The target is a volume per atom of 10.01 Å³ (within 0.01 Å³) for SiGeSn2O8 (P2/m). Calculations with r2SCAN+D3(BJ) in the unnamed code locate the required biaxial strain in the (001) plane. The accessible settings are limited to -3, -2, -1 and 0 %.

Initially, at −3 %, the value is 9.92 Å³. Because stretching a crystal usually gives it more volume, a result that is too low points to −1 % as the next setting. This run gives 10.10 Å³. A straight line through the last two runs reaches the target near −2.0 %. The nearest available setting, −2 %, gives 10.01 Å³. This value is within the tolerance, and the search stops here after three runs.